For W3MoS8 (Imm2), the strain along [100] under uniaxial stress giving a density of 7.39 g/cm³, within 0.01 g/cm³, is located through GFN1-xTB calculations in tblite. Permitted settings for the runs are -3, -2, -1 and 0 %. Intermediate values are not available.

Run 1 is at 0 %: 7.29 g/cm³. The value is too low. Since stretching a crystal usually lowers its density, the next run uses -1 %, which gives 7.34 g/cm³. A linear estimate from the last two runs puts the target at about -2.0 %. The run at -2 %, the closest setting, gives 7.39 g/cm³. The target is met within the tolerance, which ends the search.